## Finding the biaxial strain in the (11-20) plane that gives Zn3HgTe4 (P3m1) a target density

The question is at which biaxial strain in the (11-20) plane the density of Zn3HgTe4 (P3m1) reaches 6.37 g/cm³, within 0.02 g/cm³. I answered it with PBEsol calculations in Quantum ESPRESSO. Runs are only possible at -1.5, 0, +1.5 and +3 %, so I'll stick to those.

First I tried -1.5 %. That gives 6.47 g/cm³.

At this point the value is too high. Since stretching a crystal usually lowers its density, I moved to 0 %, which gave 6.37 g/cm³.

With 6.37 g/cm³ at 0 %, the target of 6.37 g/cm³ is met after two runs.